# InSb (zinc blende): finding the share of In replaced by Ga that gives a target volume per atom

We sought the share of In replaced by Ga at which the volume per atom of InSb (zinc blende) reaches 31.85 Å³, within 0.30 Å³. The volume per atom was calculated with r2SCAN in VASP. Only 0, 25, 50, 75 and 100 % are available as settings for the runs.

The first run, at 25 %, gives 33.59 Å³. The value exceeds the target. A second run at 75 % gives 30.39 Å³.

A straight line through the last two runs reaches the target at about 52 %. The nearest available setting is 50 %, which gives 32.02 Å³. At 50 %, the value of 32.02 Å³ meets the target of 31.85 Å³.